Which of 11 crystals that contain barium reaches a longitudinal speed of sound of 3.42 km/s within 0.10 km/s? I address this with PBEsol calculations in the unnamed code, one candidate after another.

The table gives the volume per atom of every candidate, as obtained in earlier calculations.

```
candidate   structure  volume per atom (Å³)
Ba2TiMoO6       Fm-3m                12.702
Ba2TlRuO6       Fm-3m                14.276
Ba3Ga2O6       I4/mmm                15.166
Ba3Lu2O6       I4/mmm                17.563
BaSr5O6         P-62m                17.082
Ba6NO3F2         C2/m                21.059
Ba2ZrSnO6      P4/mmm                14.309
BaSrZrPdO6      F-43m                13.142
Ba4Cl5F3           Pm                24.699
BaIn2AuGe        I4mm                25.161
BaSeO3         P2_1/m                17.033
```

Earlier results for crystals that contain barium show that those with a larger volume per atom mostly have a lower longitudinal speed of sound. I use this trend to guide the choice of the next candidate.

1. I start with BaIn2AuGe, whose longitudinal speed of sound comes out as 3.30 km/s.
2. Too low. A crystal with a smaller volume per atom comes next, namely Ba4Cl5F3 at 24.699 Å³, which gives 3.49 km/s.

This crystal is the one sought, as its value is close enough to 3.42 km/s to meet the tolerance.